**Screening crystals of space group P4/mmm by volume per atom**

The task is to find, among 10 crystals of space group P4/mmm, a crystal with a volume per atom of 17.753 Å³, to within 0.700 Å³. Each candidate is calculated separately with PBE in the unnamed code.

We start from what is known. The following table lists the mean atomic mass of each candidate.

| candidate | mean atomic mass (u) |
|---|---|
| InCdS2O | 61.47 |
| TiSi | 37.98 |
| K3RuW | 80.44 |
| SrTiO | 50.50 |
| WTe | 155.72 |
| BP2 | 24.25 |
| Ga2GeO3 | 43.35 |
| Al2B2As | 30.10 |
| CoNi3Si8 | 38.31 |
| W3C | 140.88 |

A trend from earlier results guides the choice. Among crystals of space group P4/mmm, those whose mean atomic mass is higher mostly have a volume per atom that is larger.

1. Our first calculation is for InCdS2O. The volume per atom is 21.227 Å³.
2. We are above the target, so the next crystal should have a lower mean atomic mass. Ga2GeO3 fits, with 43.35 u, and gives 18.019 Å³.

That is close enough to 17.753 Å³, and the search ends with this crystal.